Calculations with HSE06@PBE in GPAW were used to find the biaxial strain in the (0001) plane at which Ge3N4 (P31c) attains a minimum direct gap of 3.901 eV, within 0.020 eV. The structures used had been relaxed beforehand with PBEsol. Runs are restricted to the settings -2.4, -1.6, -0.8 and 0 %.

Initially, a value of 4.076 eV was obtained at -1.6 %. As the value was too high and the direction of change was not yet known, a second run was made at 0 %. It gave 3.734 eV.

A straight line through the last two runs reaches the target at about -0.78 %. The nearest available setting, -0.8 %, gave 3.915 eV. This result is within the tolerance, so the search was concluded.